Which of 10 crystals of three elements has a density of 8.36 g/cm³, to within 0.20 g/cm³? To find out, the density is calculated for one candidate at a time with r2SCAN+D3(BJ) in VASP.

The candidates and their known values of mean atomic mass are these:

```json
[
  {"candidate": "Al3SbP2", "structure": "P3m1", "mean atomic mass (u)": 44.11},
  {"candidate": "Pt2SnSe6", "structure": "P-3m1", "mean atomic mass (u)": 109.19},
  {"candidate": "Zr2TeSe3", "structure": "Cm", "mean atomic mass (u)": 91.16},
  {"candidate": "ScHO2", "structure": "R-3m", "mean atomic mass (u)": 19.49},
  {"candidate": "Mg2ZnAs2", "structure": "P3m1", "mean atomic mass (u)": 52.77},
  {"candidate": "Hg4Te3S", "structure": "I-42m", "mean atomic mass (u)": 152.15},
  {"candidate": "SiSeS", "structure": "Pccm", "mean atomic mass (u)": 46.37},
  {"candidate": "ReMoS4", "structure": "P2_1/m", "mean atomic mass (u)": 68.40},
  {"candidate": "Sn2SeS3", "structure": "P2_1/m", "mean atomic mass (u)": 68.76},
  {"candidate": "TaPtSe4", "structure": "P2/m", "mean atomic mass (u)": 115.32}
]
```

Looking at earlier results for crystals of three elements, a higher mean atomic mass generally comes with a higher density. This trend, limited to crystals of three elements, shapes the search. The search opens with ScHO2, and the result is 3.24 g/cm³. The last result is too low. Going to a higher mean atomic mass means TaPtSe4, with 115.32 u, and its result is 8.44 g/cm³. The search ends with TaPtSe4, which gives 8.44 g/cm³ and so meets the target, after two runs.